Finding a target minimum optical phonon frequency among crystals of space group C222 that contain indium

Question: which of 9 crystals of space group C222 that contain indium has a minimum optical phonon frequency of 58.9 cm⁻¹, within 2.0 cm⁻¹? The minimum optical phonon frequency is calculated with r2SCAN in the unnamed code, one candidate at a time.

Each candidate has a known volume per atom from earlier work. The values are these:

```
candidate    volume per atom (Å³)
AlGa2In3Sb6                32.016
V2Zn5In                    15.580
Al5InSb6                   30.323
Ga2InSb3                   30.871
Ga2InN3                    12.673
In6AsP5                    26.195
Ga2InP3                    21.987
Al5InP6                    21.315
Al5InAs6                   23.703
```

The choice rests on earlier results for crystals of space group C222 that contain indium. In these, the minimum optical phonon frequency mostly falls as the volume per atom rises.

Start with Al5InP6. Result: 95.4 cm⁻¹.

Too high. Next comes a crystal with a larger volume per atom, Ga2InSb3 (30.871 Å³). Result: 46.3 cm⁻¹.

A straight line through the last two results puts the target at a volume per atom of about 28.419 Å³. Of the candidates left, Al5InSb6 comes nearest, at 30.323 Å³. It gives 53.9 cm⁻¹.

The value falls short. The choice moves to a smaller volume per atom: In6AsP5, at 26.195 Å³. It gives 60.7 cm⁻¹.

This crystal matches the target 58.9 cm⁻¹. The search stops after four runs.